## Screening of crystals that contain lithium for a prescribed density

Target: density of 1.296 g/cm³, tolerance 0.300 g/cm³. Candidates: 11 crystals that contain lithium. Method: PBEsol. Program: the unnamed code. Calculations are made one candidate at a time.

Known values of mean atomic mass for all candidates:

```
candidate,mean atomic mass (u)
Li2S (Pn-3m),15.31
Li2In4Bi2SeS3 (C2),88.86
LiCuAu2Se2 (P-6m2),103.73
LiIn (P4/mmm),60.88
LiGaSnS4 (I-4),46.23
LiScO2 (P6_3/mmc),20.97
Li5Sn2 (R-3m),38.87
LiNi2Sn (Heusler),60.76
LiCoIrSi (F-43m),71.54
LiInS2 (I-42d),46.47
Li2InBS4 (I-4),33.47
```

Selection rule, valid for crystals that contain lithium: a higher mean atomic mass mostly indicates a higher density, according to earlier results. Candidate 1: LiNi2Sn. Calculated density: 7.791 g/cm³. To lower the result, Li2S is chosen, whose mean atomic mass is lower (15.31 u). Its value is 1.087 g/cm³. The result agrees with the target of 1.296 g/cm³ within the tolerance. This crystal is therefore the one sought, found after two runs.